This section determines, by PBEsol calculations in VASP, the strain along [0001] under uniaxial stress for which the transverse strain of ScAlGa2O6 (R3) is 0.531 %, within 0.050 %. The admissible settings for a run are limited to -2.4, -1.2, +1.2 and +2.4 %.

A first calculation at +1.2 % gives a value of −0.263 %. At this stage the result was too low. It is known that a crystal that is stretched in one direction usually shrinks across it. Accordingly, the search moved to −1.2 %, where the calculated value was 0.268 %. The straight line through the two most recent points crosses the target at about −2.4 %. A run at −2.4 %, the nearest available setting, gives 0.544 %. As this is within the tolerance of the target value, no further runs were made. The search required three runs.